**Determination of the pressure at which KCaZrTaO6 (F-43m) attains a prescribed mean nearest-neighbour distance**

At which pressure does the mean nearest-neighbour distance of KCaZrTaO6 (F-43m) come to 2.1648 Å, within 0.0010 Å? Calculations with PBEsol, carried out in GPAW, are used to answer this. Runs are possible at 0, 2, 4, 6 and 8 GPa, and at no intermediate or other setting.

The search begins at 2 GPa, where the result is 2.1572 Å.

The result so far is too low, and since pressure usually brings the atoms closer together, the setting 0 GPa is the appropriate next step. It gives 2.1644 Å.

With 2.1644 Å at 0 GPa, the target of 2.1648 Å is met. In total, two runs were needed.